Si2CN4 (Aea2): finding the biaxial strain in the (001) plane for a given volume per atom

The task is to find the biaxial strain in the (001) plane at which Si2CN4 (Aea2) has a volume per atom of 14.50 Å³, within 0.03 Å³. The runs use GFN1-xTB in tblite. Only the following settings are available: -1, 0, +1 and +2 %.

Start at +2 %. Result: 14.67 Å³. Because stretching a crystal usually gives it more volume and the current value is too high, the next setting to try is 0 %. This yields 14.32 Å³. From the last two runs, a straight line puts the target at about +1.0 %. At +1 % the value is 14.49 Å³. The result is close enough to the target 14.50 Å³. No further run is needed.